## Crystals that contain lanthanum: selection by formation energy

Which of 10 crystals that contain lanthanum has a formation energy of −2.797 eV/atom, within 0.100 eV/atom? To answer this, the formation energy is computed with PBEsol, using GPAW, for one candidate at a time.

The mean atomic mass of each candidate is already known and is listed in the table below.

```
candidate     structure  mean atomic mass (u)
LaOF       half-Heusler                 57.97
LaLuBiSb            R3m                161.16
LaFe2SbO6           R32                 46.84
Ba3LaAs2           Immm                116.79
LaMnAs           P4/nmm                 89.59
LaIrSi3            I4mm                 83.08
La2AlBiO6          I4/m                 60.98
LaYMgO4            Aem2                 45.16
La2VCuO6         P4/mmm                 48.83
LaLuGa2S6        P4/mmm                 64.57
```

The choice is guided by earlier results for crystals that contain lanthanum, in which a higher mean atomic mass was mostly accompanied by a higher formation energy.

The first calculation is made for LaIrSi3 and yields −0.904 eV/atom.

The value exceeds the target. The next choice is LaFe2SbO6, which has a lower mean atomic mass of 46.84 u, and the calculation gives −1.764 eV/atom.

Because the last result is too high, the search moves to a crystal with a lower mean atomic mass, namely LaYMgO4 (45.16 u). The result is −3.231 eV/atom.

The search ended without a match. Judging from the results so far and the rule that guided the search, the sought crystal should have a mean atomic mass between 45.16 u and 46.84 u, but none of the untried candidates falls in that range. The closest result, −3.231 eV/atom, belonged to LaYMgO4.